**On finding a specified Debye temperature among crystals that contain lead**

This section searches 9 crystals that contain lead for a Debye temperature of 598 K within 10 K, calculating one candidate at a time with LDA in VASP 6.6.1.

Earlier calculations provide the mean nearest-neighbour distance for all candidates. These values are collected below.

| candidate | structure | mean nearest-neighbour distance (Å) |
|---|---|---|
| SiPbO3 | cubic perovskite | 1.992 |
| Sr2ZrPbO6 | P4/mmm | 2.225 |
| Mg2Pb | antifluorite | 2.923 |
| PbGeO3 | cubic perovskite | 2.062 |
| PbZrO3 | cubic perovskite | 2.227 |
| BaSn2PbO6 | P4/mmm | 2.198 |
| BaHf2PbO6 | P4/mmm | 2.215 |
| SrHf2PbO6 | Fm-3m | 2.204 |
| YPb3 | Cu3Au type | 3.365 |

Within crystals that contain lead, those with a larger mean nearest-neighbour distance have in earlier results mostly shown a lower Debye temperature. The next candidate is chosen with this in mind.

For BaSn2PbO6, the first candidate, the calculation gives 471 K.

This is too low, so a crystal with a smaller mean nearest-neighbour distance is taken next: SiPbO3, with a mean nearest-neighbour distance of 1.992 Å. It gives 592 K.

Since this crystal matches the target of 598 K, the search concludes with it.